Pb (fcc): choosing the share of Pb replaced by Zn to reach a given density

To find the share of Pb replaced by Zn that gives Pb (fcc) a density of 7.70 g/cm³ within 0.20 g/cm³, I ran a series of PBEsol calculations with GPAW. Only a fixed set of settings could be run, namely 0, 25, 75 and 100 %.

The first run, at 0 %, gave 11.53 g/cm³. At the extreme setting used first, the result came out too high. This left settings on one side only, and the following run, at 75 %, gave 8.90 g/cm³. The change was in the right direction but too small. A run at 100 % gave 7.68 g/cm³. The result meets the target of 7.70 g/cm³ within the tolerance, which ended the search after three runs.